This search looks for the share of Ga replaced by Al that gives Sc3Ga2N5 (I4/mmm) a volume per atom of 10.557 Å³, within 0.020 Å³. Each run is a calculation with PBE in the unnamed plane-wave code. The calculations could be run only at 0, 25, 50, 75 and 100 %.

A first run at 25 % returns 10.804 Å³. The result lies above the target. A second run, at 0 %, is needed to find the direction. It yields 10.919 Å³. Drawing a straight line through the last two results points to about 79 %. The closest setting we can use is 75 %. It gives 10.567 Å³. This meets the target closely enough, and the search ends.